The aim is to find the biaxial strain in the (0001) plane that gives GaI3O9 (P6_3) a minimum direct gap of 3.40 eV, to within 0.01 eV. We run calculations with PBE in VASP to find it. The runs are limited to 0, +1.2, +2.4 and +3.6 %.

At 0 %, the first run gives 3.35 eV. The search started at one end of the range, and the result was too low. That leaves only the settings on one side. I chose +2.4 % for the next run. The result was 3.40 eV. So the target of 3.40 eV is met within the tolerance. It took two runs.